The search concerns 12 crystals of space group Amm2. The aim is to find one with a minimum direct gap of 3.56 eV ± 0.10 eV, calculating the candidates one at a time with PBEsol in VASP 6.6.1. Earlier calculations provide the following volume per atom for the candidates.

```
candidate,volume per atom (Å³)
CaZr2PbO6,13.76
TaSbO5,13.81
Y3BiSe2O4,17.37
HfPN3,14.18
ZrHf2SiO8,10.59
MgCd3Se2S2,25.91
Na3Ta2NbB2O12,12.70
Sr2HfTiO6,12.94
CuAgC4N6,14.10
ZnSiO3,13.06
SrCa3Zn2N4,16.51
Cd3PbS4,26.95
```

For crystals of space group Amm2, earlier results indicate that the minimum direct gap is mostly smaller where the volume per atom is larger. This serves as a guide. Y3BiSe2O4 is calculated first and gives a minimum direct gap of 2.06 eV. A value below the target calls for a smaller volume per atom. The choice is Na3Ta2NbB2O12, whose volume per atom is 12.70 Å³, and its result is 2.41 eV. The result falls short of the target. The next candidate should have a smaller volume per atom, and ZrHf2SiO8, at 10.59 Å³, is chosen. It yields 3.54 eV. The search is complete. This crystal is the one that was looked for.